# The uniaxial stress of BaTiO3 (P4mm) as a function of strain along [100] under uniaxial stress

Our task is to find the strain along [100] under uniaxial stress that brings the uniaxial stress of BaTiO3 (P4mm) to 2.2 GPa, within 0.4 GPa. Each trial is a calculation with r2SCAN, run in the unnamed plane-wave code. Only a fixed set of settings can be run: -2, -1, +1 and +2 %.

The first run, at −2 %, gives −4.5 GPa.

Here the result is too low. Since more stretching needs more tensile stress, we can tell where to look rather than guess. The next run uses +1 %, and it yields 2.1 GPa.

That value is near enough to the target, so we stop after two runs.